Target: density of SiTeO4 (Cmmm) equal to 5.4 g/cm³ ± 0.1 g/cm³, varying the pressure. Method: PBE, run in GPAW. Calculations are available only at the following settings: 0, 10, 15 and 20 GPa.

Run 1: at 20 GPa, result 5.9 g/cm³.

The setting 15 GPa is chosen next, since the value so far is too high and pressure raises the density. The calculation at 15 GPa gives 5.8 g/cm³.

The linear estimate based on the last two runs is -5.0 GPa. At 0 GPa, the nearest setting available, the result is 5.4 g/cm³.

The deviation from 5.4 g/cm³ is within the tolerance. The search is complete after three runs.